The task is to find, among 12 crystals of space group R3m, a crystal with a maximum zone-centre phonon frequency without LO shift of 153.3 cm⁻¹ within 10.0 cm⁻¹. We use PET-MAD-S 1.6 in UPET and treat the candidates one by one. Earlier calculations give the mean nearest-neighbour distance of each candidate, as the following table lists.

```json
[
  {"candidate": "Ga4SbAsP4", "mean nearest-neighbour distance (Å)": 2.3994},
  {"candidate": "GaCuTeS", "mean nearest-neighbour distance (Å)": 2.3518},
  {"candidate": "MgCdSe2", "mean nearest-neighbour distance (Å)": 2.5962},
  {"candidate": "VWCO", "mean nearest-neighbour distance (Å)": 2.0998},
  {"candidate": "AlCuSeS", "mean nearest-neighbour distance (Å)": 2.2662},
  {"candidate": "Si6GeSn3", "mean nearest-neighbour distance (Å)": 2.4526},
  {"candidate": "GeTe", "mean nearest-neighbour distance (Å)": 2.8266},
  {"candidate": "Hg2AsCl", "mean nearest-neighbour distance (Å)": 2.6283},
  {"candidate": "Si6SnC", "mean nearest-neighbour distance (Å)": 2.1603},
  {"candidate": "ZnHgSeS", "mean nearest-neighbour distance (Å)": 2.4197},
  {"candidate": "NaAsNCl", "mean nearest-neighbour distance (Å)": 2.3698},
  {"candidate": "AlIn6P7", "mean nearest-neighbour distance (Å)": 2.5110}
]
```

The choice of the next candidate follows a trend seen in earlier results for crystals of space group R3m: a larger mean nearest-neighbour distance mostly comes with a lower maximum zone-centre phonon frequency without LO shift. We take Si6SnC first and obtain a maximum zone-centre phonon frequency without LO shift of 571.3 cm⁻¹. We are above the target and move to Hg2AsCl, whose mean nearest-neighbour distance of 2.6283 Å is larger. This gives 197.9 cm⁻¹. The value lies above the target. We therefore choose GeTe, with a larger mean nearest-neighbour distance of 2.8266 Å, and obtain 147.1 cm⁻¹. This crystal matches the target 153.3 cm⁻¹ and ends the search after three runs.